### Matching a required longitudinal speed of sound within crystals that contain sulfur

The task is to find which of 14 crystals that contain sulfur has a longitudinal speed of sound of 4.56 km/s, within 0.10 km/s. We calculate the longitudinal speed of sound one candidate at a time with PET-MAD-S 1.6 in UPET.

Below, the table shows the mean atomic mass already available for all candidates.

```
candidate,structure,mean atomic mass (u)
HfSnTe2S2,Imma,102.75
Cu5TeS4,Cm,57.36
Sn4TeSe2S5,Cm,76.72
BaW2S6,C2/m,77.49
Cd10Te8SeS,Pm,112.80
BeAg2SnS4,I-4,58.96
Zn3Sb2S2Cl8,C2/m,52.49
Nb4P4SeS3,C2,55.89
Hg6TeSe3S2,Pm,136.01
ZnBeS2,P3m1,34.63
LiSbS3,R3c,44.98
Pb2SeS,P2/m,131.36
Hg6SeS5,P3m1,120.23
Ga2TeS2,I4_1md,66.23
```

Within crystals that contain sulfur, a higher mean atomic mass mostly means a lower longitudinal speed of sound, as earlier results show. This trend steers the selection.

We start with Nb4P4SeS3, which gives 6.28 km/s. Too high. The next choice is HfSnTe2S2, with a higher mean atomic mass of 102.75 u, and it returns 3.16 km/s. From the last two results, a linear estimate gives a mean atomic mass of about 81.72 u. The closest candidate left is BaW2S6 (77.49 u), which gives 3.96 km/s. A linear estimate places the target at about 58.55 u in mean atomic mass, so we run BeAg2SnS4, whose mean atomic mass of 58.96 u is nearest. The result is 4.34 km/s. Below target. Next comes Cu5TeS4, with a lower mean atomic mass (57.36 u), and the result is 4.63 km/s. This crystal fits the target of 4.56 km/s, and the search stops here.